Problem: at which pressure does the volume per atom of NbWO4 (Cmmm) reach 11.49 Å³, within 0.01 Å³? Calculations with PBE in GPAW answer this. Admissible settings: 0, 2, 4 and 6 GPa. No intermediate values can be computed.

At 0 GPa, the first run yields 11.58 Å³. With the value too high, the next setting is chosen on the side indicated by physics: pressure lowers the volume per atom. This gives 2 GPa, with the result 11.49 Å³. The tolerance is met, so no further run is needed.